Target for this series: a density of 5.56 g/cm³ for Zn3GeO4 (R3m), within 0.01 g/cm³, by adjusting the biaxial strain in the (0001) plane. Calculations are done with rev-vdW-DF2 in VASP 6.6.1. Only the settings -1, -0.5, 0, +0.5 and +1 % were available for the calculations.

A first calculation was made at 0 %. It gave 5.49 g/cm³. It is known that stretching a crystal usually lowers its density. As the present value is too low, the search moved to −0.5 %, which gave 5.53 g/cm³. The last two results, joined by a straight line, indicate roughly −0.87 %. At −1 %, the closest setting, the result was 5.56 g/cm³. The result agrees with the target of 5.56 g/cm³ within the tolerance, so no further runs are needed. The search took three runs.